The question is at which biaxial strain in the (001) plane the mean nearest-neighbour distance of Zr5TiN6 (Pmmm) reaches 2.2167 Å, within 0.0020 Å. This is answered by calculations with PBEsol in VASP. The available settings are limited to -3, -2, -1 and 0 %.

The initial run was done at 0 % and yields 2.2307 Å. The value so far is too high. Since stretching a crystal usually moves its atoms apart, the next run uses −1 %, which gives 2.2165 Å. That lies within the tolerance, and no further runs were needed.